At which number of layers does the ionisation energy of WSe2 (P6_3/mmc) come to 5.332 eV, to within 0.010 eV? We answer this question with r2SCAN+rVV10 calculations in VASP. Before these calculations, the structures were relaxed with a different method, rVV10. The search is restricted to the settings at which runs can be performed, namely 1, 2, 3 and 5 layers.

The calculation at 5 layers, our starting point, gives 5.103 eV. The first run was placed at one end of the range of settings, and its result came out too low. Only settings on one side are left to try, so the search moves to 2 layers, which gives 5.234 eV. We have moved the right way but have not yet gone far enough. A run at 1 layer gives 5.329 eV. The result is within the tolerance, so the target of 5.332 eV is met and no further runs are needed.